**Volume per atom of Ti2AlC (P6_3/mmc) as a function of biaxial strain in the (0001) plane**

We look for the biaxial strain in the (0001) plane at which Ti2AlC (P6_3/mmc) has a volume per atom of 14.26 Å³, within 0.05 Å³. The runs use PBEsol in Quantum ESPRESSO 7.5. The set of settings for which results can be obtained is limited to -1.5, 0, +1.5 and +3 %.

At −1.5 %, the first run yields 13.30 Å³. With the value too low, the next setting is chosen on the side indicated by physics: stretching a crystal usually gives it more volume. This gives +1.5 %, with the result 13.94 Å³. Fitting a straight line to the last two runs gives roughly +3.0 %. The closest setting is +3 %, where the value is 14.26 Å³. The result lies within the tolerance, and the search stops here, after three runs.

The table below collects every run described so far, in the sequence in which they were performed.

\begin{tabular}{lr}
\hline
strain (\%) & volume per atom (Å³) \\
\hline
-1.5 & 13.30 \\
1.5 & 13.94 \\
3 & 14.26 \\
\hline
\end{tabular}